## Search among crystals of space group P3m1 that contain phosphorus for a target electronic permittivity

Which of 12 crystals of space group P3m1 that contain phosphorus has an electronic permittivity of 9.565, within 0.200? Candidates were calculated one at a time with PBEsol in VASP 6.6.1.

Each candidate's band gap, known from previous calculations, is shown in the table below.

```
candidate,band gap (eV)
Ca2PI,1.92
ScGaP2,0.93
Al6AsP5,1.15
Mg3AsP,1.01
YAlP2,1.25
SrMg2AsP,1.26
Al3As2P,1.26
CaMg2AsP,1.21
Al4GaInP6,1.05
Al2GaP3,1.43
Ca2PCl,1.86
LuAlP2,1.51
```

Earlier results for crystals of space group P3m1 that contain phosphorus showed that those with a larger band gap mostly had a lower electronic permittivity. This guided the choice of candidates.

1. The calculation for ScGaP2, taken first, gave 10.319.
2. This was too high, so a crystal with a larger band gap came next: Al4GaInP6, whose band gap was 1.05 eV. It gave 9.089.
3. Drawing a straight line through the last two results gave a band gap of about 1.00 eV. Mg3AsP, at 1.01 eV, was closest among those left and gave 10.110.

Across three runs, the best result was 9.089, obtained for Al4GaInP6. The results and the rule guiding the search indicated that the wanted crystal should have a band gap between 1.01 eV and 1.05 eV. Since no untried candidate lay in that range, the search was ended there.